The task here is to find the biaxial strain in the (001) plane at which the band gap of Ga3Fe (P4_2/mnm) comes to 0.553 eV, within 0.010 eV. We answer it by calculation with r2SCAN in GPAW. Calculations are available only at the following settings: -1.2, 0, +1.2 and +2.4 %.

We begin at 0 % and obtain 0.618 eV. That lies above the target, but from one point we cannot yet tell the direction. A second run at +1.2 % gives 0.586 eV. Drawing a straight line through the last two results, we expect the target at about +2.4 %. The closest setting we can use is +2.4 %. It gives 0.530 eV. Between the results for +1.2 % and +2.4 %, which are neighbours among the available settings, lies the target of 0.553 eV. Neither result falls within the tolerance, so no setting satisfies the search. The nearer is +2.4 %, giving 0.530 eV, and a straight line between the two results would reach the target at about +1.9 %.